Question: at which biaxial strain in the (11-20) plane does the volume per atom of In2SbAs (R3m) reach 30.8 Å³, within 0.1 Å³? Calculations with PBEsol in VASP are used to find out. The available settings are -1.6, -0.8, 0, +0.8 and +1.6 %, and no others can be run.

Run 1, at 0 %, yields 31.4 Å³.
Current value too high. As stretching a crystal usually gives it more volume, -1.6 % is the setting to try now. It gives 30.8 Å³.
This meets the target of 30.8 Å³. Search ends.